This search looked for a crystal among 10 zinc-doped crystals whose substitution energy came to 6.5 eV within 0.2 eV, calculating each candidate in turn with r2SCAN in VASP.

Before the search, the distance to the site's neighbours of each candidate was known from earlier calculations. The values were these.

| candidate | crystal structure | defect | mean distance to neighbours (Å) |
|---|---|---|---|
| K2NaAlF6 | Fm-3m | Zn-doped, cell of 40 atoms | 2.27 |
| AlCuO2 | R-3m | Zn-doped, cell of 28 atoms | 1.99 |
| AlBO3 | R-3c | Zn-doped, cell of 40 atoms | 1.78 |
| KNa2BN2 | I4/mmm | Zn-doped, cell of 30 atoms | 2.11 |
| CuCSN | P6_3mc | Zn-doped, cell of 32 atoms | 1.99 |
| Al2SiO5 | P-1 | Zn-doped, cell of 32 atoms | 2.03 |
| ScAlO3 | R32 | Zn-doped, cell of 40 atoms | 2.10 |
| Al2Pt | antifluorite | Zn-doped, cell of 24 atoms | 2.60 |
| InAgSe2 | R-3m | Zn-doped, cell of 28 atoms | 2.70 |
| HgCdTe2 | P3m1 | Zn-doped, cell of 36 atoms | 2.68 |

Among zinc-doped crystals, a larger distance to the site's neighbours had mostly gone with a lower substitution energy in earlier results, and the candidates were chosen accordingly.

The first candidate, Zn-doped AlCuO2, gave a substitution energy of 0.8 eV.

The value lay below the target. Zn-doped AlBO3, with a smaller distance to the site's neighbours of 1.78 Å, was calculated next and gave 6.6 eV.

This crystal met the tolerance, and the search stopped after two runs.